To find which of 12 crystals that contain gold reaches a mean nearest-neighbour distance of 2.3014 Å within 0.0300 Å, candidates are calculated in turn with PBE in GPAW. The table below gives the known mean atomic mass of every candidate.

```
candidate    structure  mean atomic mass (u)
AlAu         CsCl type                   112
Au2PbP2           Cmcm                   133
GaAuTe2         P4/nmm                   130
Cu7AuO4           P2/m                    59
InAu6Sn         P4/mmm                   177
Na3Au3Sb2         R-3m                   113
Cu3AgAu2Sn2       Amm2                   116
Au2SiP2           Cmcm                    97
LiAu3           I4/mmm                   149
Mn2In8CuAu        P422                   107
Au3PdSn           P3m1                   163
ZrAu4S4          I-42m                   112
```

In earlier results for crystals that contain gold, candidates with a higher mean atomic mass have mostly had a larger mean nearest-neighbour distance. This is used here to narrow the choice.

We begin with Cu3AgAu2Sn2, for which the calculation gives 2.7966 Å. The result lies above the target, so the next choice is Cu7AuO4, with a lower mean atomic mass of 59 u. This gives 1.8906 Å. Joining the last two results with a straight line points to a mean atomic mass of about 85 u. Among those still untried, Au2SiP2 (97 u) is nearest, and its result is 2.3171 Å. The result falls within the tolerance, so this crystal is the one sought, found after three runs.